Finding the strain along [1-100] under uniaxial stress at which Sr2Y2P2C (P-6m2) reaches a target volume per atom

The question is at which strain along [1-100] under uniaxial stress the volume per atom of Sr2Y2P2C (P-6m2) reaches 26.51 Å³, within 0.02 Å³. This can be answered with calculations using PBEsol in VASP. Only the following settings can be run: -1.5, 0, +1.5 and +3 %.

Starting at 0 %, the calculation gives 26.29 Å³. So far the result is too low, and because stretching a crystal usually gives it more volume, the search moves to +1.5 %. That run gives 26.40 Å³. Fitting a straight line to the last two runs gives roughly +3.0 %. Taking the nearest available setting, +3 %, the result is 26.51 Å³. That is within tolerance of the target, so the search stops here.